## Choice of a crystal with a prescribed volume per atom from crystals that contain potassium

Which of 12 crystals that contain potassium comes to a volume per atom of 42.15 Å³, within 1.00 Å³? Calculations with PBE+D4 in CP2K, made one candidate at a time, answer this. The candidates and their known mean atomic masses are as follows.

| candidate | structure | mean atomic mass (u) |
|---|---|---|
| RbKBi2O4 | C2 | 75.82 |
| Rb3K3Ag2O2 | Pmmm | 62.14 |
| KAgCl2 | P4/mmm | 54.47 |
| KBiO2 | R-3m | 70.02 |
| K3Ba | Fm-3m | 63.66 |
| K5Sr2Sb3 | I4/mmm | 73.60 |
| KHgBr3 | R-3c | 95.88 |
| KZnP | P6_3/mmc | 45.15 |
| K5BaSrSb3 | I-4m2 | 78.57 |
| KAlTeS | Pmm2 | 56.44 |
| K4LiGaF8 | C2/m | 27.50 |
| KNaF2 | R-3m | 25.02 |

Earlier results for crystals that contain potassium show that those with a higher mean atomic mass mostly have a larger volume per atom, and I used this to guide the choice. A first calculation for Rb3K3Ag2O2 gave 33.23 Å³. The value was too low. K5Sr2Sb3 has a higher mean atomic mass (73.60 u) and gave 41.96 Å³. That places the crystal within the tolerance, and the search among the candidates ended there.